At what pressure does the lattice parameter a of Si (Pm-3m) reach 2.45 Å, within 0.01 Å? Calculations with MACE-MPA-0 in MACE are used to answer this. Runs can be performed only at 0, 2.5, 5 and 10 GPa.

Starting at 0 GPa, one obtains 2.52 Å.

The value so far is too high. Since pressure usually shortens the lattice parameters, the next setting is 5 GPa, which gives 2.48 Å.

Drawing a straight line through the two latest results gives roughly 8.7 GPa. The run is made at 10 GPa, the nearest available, and returns 2.45 Å.

The result meets the target within the tolerance, and the search stops here, after three runs.